### InP (zinc blende): finding the shear strain between [110] and [001] that gives a chosen mean nearest-neighbour distance

Which shear strain between [110] and [001] brings the mean nearest-neighbour distance of InP (zinc blende) to 2.544 Å, within 0.001 Å? Calculations with r2SCAN, carried out in the unnamed code, settle this. Only the settings 0, +1.2, +2.4 and +3.6 % can be computed.

A first calculation at 0 % gives 2.558 Å. The opening run sat at one end of the range of settings. Its value is too high. This leaves only the settings on one side. The search continues with +2.4 %, which yields 2.548 Å. A straight line through the last two runs reaches the target at about +3.4 %. The nearest available setting is +3.6 %, and it gives 2.544 Å. This lies within the tolerance. The search ends here.